We search for the biaxial strain in the (001) plane at which the density of AlGa5P6 (Cm) reaches 3.59 g/cm³ within 0.01 g/cm³, using MACE-MPA-0 calculations in MACE. The available settings are limited to 0, +1.5, +3 and +4.5 %.

The search begins at 0 %, which gives 3.70 g/cm³. We know that stretching a crystal usually lowers its density. As the present value is too high, the search continues with +1.5 % and obtains 3.64 g/cm³.

The last two runs define a straight line that meets the target at about +2.8 %. We therefore calculate at +3 %, the nearest option, which gives 3.59 g/cm³. The result meets the target of 3.59 g/cm³ within the tolerance, so the search stops after three runs.

The table that follows gives each run described above, in chronological order.

| strain (%) | density (g/cm³) |
|---|---|
| 0 | 3.70 |
| 1.5 | 3.64 |
| 3 | 3.59 |